### Finding a crystal of a chosen band gap among crystals of three elements

Sought: which of 13 crystals of three elements has a band gap of 1.99 eV, within 0.20 eV. The band gap is calculated with PBE in ABINIT, one candidate at a time. Values of formation energy from earlier calculations are given for each candidate in the table below.

```
candidate         structure  formation energy (eV/atom)
TaVN2                  Imm2                     -1.1614
ScAlO3                  R-3                     -3.1971
MgSiN2                 R-3m                     -0.9011
Hf3SnO8               P-43m                     -2.9332
ScGa5N6                  Cm                     -0.6381
TiSnO4                 Pmma                     -2.0939
SiGe5N8                R-3m                     -0.1171
InB2P3                 P3m1                     -0.0664
KZnF3      cubic perovskite                     -2.5850
Pb2ClF3                 R3m                     -2.0608
Ta2W3N5               P-6m2                     -0.5016
Al3GaO6                 R-3                     -2.6828
ScZn2Au             Heusler                     -0.4591
```

Among crystals of three elements, a higher formation energy has mostly gone with a smaller band gap in earlier results. The choice is guided by this.

A first calculation, for TiSnO4, gives 2.67 eV. Too high. Next comes Pb2ClF3, whose formation energy is higher (-2.0608 eV/atom). Result: 3.96 eV. Against the rule of thumb, Pb2ClF3 moved the result away from the target. Clearly the formation energy is not the only factor, and the search goes on. Since the last value exceeds the target, a candidate with a higher formation energy is chosen. ScGa5N6 (-0.6381 eV/atom) gives 1.96 eV. This crystal meets the target. The search was completed in three runs.